### Value of strain along [001] under uniaxial stress giving a required volume per atom for Zr2HfTiO8 (P-42m)

Which strain along [001] under uniaxial stress gives Zr2HfTiO8 (P-42m) a volume per atom of 10.915 Å³, within 0.007 Å³? This is determined with optB88-vdW in VASP 6.6.1. The available settings are limited to -3, -2, -1 and 0 %.

The first run, at 0 %, gives 10.966 Å³.

The value so far is too high. Since stretching a crystal usually gives it more volume, the next run uses -1 %, which gives 10.919 Å³.

This is within the tolerance. The search is complete after two runs.